## Finding the biaxial strain in the (0001) plane that gives LuAlGa2S6 (R3) a target band gap

We look for the biaxial strain in the (0001) plane that brings the band gap of LuAlGa2S6 (R3) to 0.9 eV, with a tolerance of 0.1 eV. Each run uses PBEsol in VASP. Only the settings 0, +1.5, +3 and +4.5 % are available for runs.

A first calculation at 0 % gives 1.3 eV. The first value is too high, and the setting behind it already lies at the edge of the range. The remaining candidates all lie on one side, and +3 % comes next. It yields 1.1 eV.

That step helps but falls short, so you go on to +4.5 %, which yields 0.9 eV. That meets the target within the tolerance. The search ends here, after three runs.